**Screening of crystals of space group P3m1 for a target formation energy**

To identify a crystal with a formation energy of −0.3603 eV/atom (tolerance 0.0400 eV/atom) among 16 crystals of space group P3m1, candidates were calculated sequentially with PET-MAD-S 1.6+D3(BJ) in UPET. Candidates and their known mean atomic masses:

<table>
<tr><th>candidate</th><th>mean atomic mass (u)</th></tr>
<tr><td>Zn4TeSeS2</td><td>66.5</td></tr>
<tr><td>InAlN2</td><td>42.5</td></tr>
<tr><td>MgZnAsI</td><td>72.9</td></tr>
<tr><td>Zr3TiSe4S4</td><td>63.8</td></tr>
<tr><td>YGaSb2</td><td>100.5</td></tr>
<tr><td>GaTlS2</td><td>84.6</td></tr>
<tr><td>CaZnAsI</td><td>76.8</td></tr>
<tr><td>Al6As5P</td><td>47.3</td></tr>
<tr><td>Al5InAs6</td><td>58.3</td></tr>
<tr><td>BiTeI</td><td>154.5</td></tr>
<tr><td>MgBeSe2</td><td>47.8</td></tr>
<tr><td>Sn2SeS3</td><td>68.8</td></tr>
<tr><td>HgPbSe2</td><td>141.4</td></tr>
<tr><td>CuBiSbCl</td><td>107.4</td></tr>
<tr><td>MgZnSeS</td><td>50.2</td></tr>
<tr><td>HfGeSeS3</td><td>71.0</td></tr>
</table>

Among crystals of space group P3m1, a higher mean atomic mass has mostly been found together with a higher formation energy in earlier results. This trend is used to select candidates. InAlN2 is calculated first and gives −0.8095 eV/atom. The result falls short of the target. The next candidate has a higher mean atomic mass: GaTlS2 (84.6 u), which gives −0.5147 eV/atom. A straight line through the last two results puts the target at a mean atomic mass of about 106.6 u. Of the remaining candidates, CuBiSbCl comes nearest (107.4 u), and it gives −0.2177 eV/atom. The linear estimate is a mean atomic mass of about 96.5 u. Among the candidates not yet calculated, YGaSb2 is closest with 100.5 u. It gives −0.3678 eV/atom. With this result the target of −0.3603 eV/atom is met. This is the crystal sought.